This section searches 14 crystals of space group P6_3/mmc for a maximum zone-centre phonon frequency without LO shift of 417.14 cm⁻¹, within 20.00 cm⁻¹. Each candidate is calculated in turn with PBEsol in Quantum ESPRESSO 7.5.

The following table gives the mean nearest-neighbour distance of each candidate. The values come from earlier calculations.

\begin{tabular}{lr}
\hline
candidate & mean nearest-neighbour distance (Å) \\
\hline
Nb2SiAs & 2.53 \\
AlInS3 & 2.42 \\
ScAuO2 & 2.05 \\
LaSeF & 2.66 \\
Li3N & 2.04 \\
Pd & 2.74 \\
LiNbS2 & 2.49 \\
Hf2SN2 & 2.24 \\
Li3Bi & 2.74 \\
YAlO3 & 1.93 \\
SrAuSb & 2.96 \\
NiRu2 & 2.55 \\
BaO & 2.61 \\
CuScO2 & 1.89 \\
\hline
\end{tabular}

Within crystals of space group P6_3/mmc, the maximum zone-centre phonon frequency without LO shift is mostly lower where the mean nearest-neighbour distance is larger. This rule from earlier results directs the search.

A first calculation for SrAuSb yields a maximum zone-centre phonon frequency without LO shift of 156.99 cm⁻¹.

This result is too low. A crystal with a smaller mean nearest-neighbour distance is therefore next. This is NiRu2, with a mean nearest-neighbour distance of 2.55 Å. It gives 283.61 cm⁻¹.

The last two results define a straight line. It reaches the target at a mean nearest-neighbour distance of about 2.12 Å. ScAuO2 is nearest among those left, at 2.05 Å, and it gives 693.63 cm⁻¹.

A straight line through the last two results puts the target at a mean nearest-neighbour distance of about 2.39 Å. Among the remaining candidates, AlInS3 comes nearest, at 2.42 Å. It gives 452.82 cm⁻¹.

The straight line through the last two results points to a mean nearest-neighbour distance of about 2.47 Å. The next candidate is LiNbS2, at 2.49 Å. Its value is 461.27 cm⁻¹.

Contrary to the rule of thumb, LiNbS2 moved the result away from the target. Other factors besides the mean nearest-neighbour distance play a part. The search goes on from here. Since the result is too high, the next candidate should have a larger mean nearest-neighbour distance. We choose Nb2SiAs, with 2.53 Å, and obtain 433.63 cm⁻¹.

This is within the tolerance. This crystal is the one sought.